The question was which of 11 arsenic-doped crystals would reach a substitution energy of 1.33 eV, to within 0.10 eV. To answer it, the substitution energy was calculated for one candidate after another with MACE-MPA-0, using MACE 0.3.16.

Before the search, the change in volume per atom of each candidate was collected from earlier calculations:

| candidate | crystal structure | defect | change in volume (%) |
|---|---|---|---|
| Si9Sn | R3m | As-doped, cell of 40 atoms | −1.484 |
| SiGe | Cm | As-doped, cell of 36 atoms | −0.035 |
| ZrHf2TiSi4 | Pm | As-doped, cell of 32 atoms | 0.438 |
| ZnCdO2 | R3m | As-doped, cell of 28 atoms | 3.558 |
| Be5SO4 | R3m | As-doped, cell of 40 atoms | 0.570 |
| Bi3SbSe3 | P2_1/m | As-doped, cell of 28 atoms | 5.362 |
| Mg2ZnCdSe4 | I-42m | As-doped, cell of 32 atoms | 0.567 |
| GaCuSe2 | I-42d | As-doped, cell of 32 atoms | −0.165 |
| Si11Ge | P3m1 | As-doped, cell of 48 atoms | −0.275 |
| Si3Ge2 | R3m | As-doped, cell of 40 atoms | 0.153 |
| CoMoGe | P-62m | As-doped, cell of 27 atoms | −0.312 |

Earlier results showed a trend for arsenic-doped crystals: those with a larger change in volume per atom mostly had a higher substitution energy. This guided which candidate was tried.

1. For the first candidate, As-doped Mg2ZnCdSe4, the substitution energy was 1.69 eV.
2. To bring the value down, a candidate with a smaller change in volume per atom was needed. The choice was As-doped SiGe, at −0.035 %, and its result was 0.01 eV.
3. The last two results, joined by a straight line, pointed to a change in volume per atom of about 0.438 %. The next candidate was therefore As-doped ZrHf2TiSi4, with 0.438 %, and it gave 0.25 eV.

In total, three runs were made. Judging from the results and the rule used for the search, the change in volume per atom of the wanted crystal was expected to lie between 0.438 % and 0.567 %. None of the remaining candidates had a change in volume per atom in this range, so the search ended there. The closest value had been 1.69 eV, obtained for As-doped Mg2ZnCdSe4.